For GeSn2C (P-4m2), the volume per atom depends on the pressure. We look for the setting that gives 21.27 Å³, within 0.07 Å³, using r2SCAN in the unnamed code. Only a fixed set of settings can be run: 0, 1.5, 3 and 6 GPa.

A first calculation at 6 GPa gives 20.51 Å³. Here the result is too low. Since pressure lowers the volume per atom, we can tell where to look rather than guess. The next run uses 1.5 GPa, and it yields 21.48 Å³.

Drawing a straight line through the last two results, we expect the target near 2.5 GPa. We run at 3 GPa, the closest setting available, and obtain 21.13 Å³. The search ends without a match. The results for 1.5 GPa and 3 GPa bracket 21.27 Å³, yet neither falls within the tolerance. We keep 3 GPa as the closest, at 21.13 Å³. A linear estimate places the target near 2.4 GPa.